I wanted to know at which biaxial strain in the (001) plane the density of Mg3Sb2P4 (P-43m) would come to 3.128 g/cm³, within 0.004 g/cm³. This was worked out with PBEsol calculations in VASP. Calculations could be done only for the settings 0, +1.2, +2.4 and +3.6 %, and no values between or beyond these were available.

A first run was made at 0 %. It gave 3.210 g/cm³. At this point the value was too high. From physics, stretching a crystal usually lowers its density. Following this, +2.4 % was run next and gave 3.155 g/cm³. A linear estimate based on the last two runs gave about +3.6 %. The run at the nearest available setting, +3.6 %, gave 3.126 g/cm³. This met the target of 3.128 g/cm³ within the tolerance, so the search was complete.

The following table summarises the runs described above in the order in which they were performed.

\begin{tabular}{lr}
\hline
strain (\%) & density (g/cm³) \\
\hline
0 & 3.210 \\
2.4 & 3.155 \\
3.6 & 3.126 \\
\hline
\end{tabular}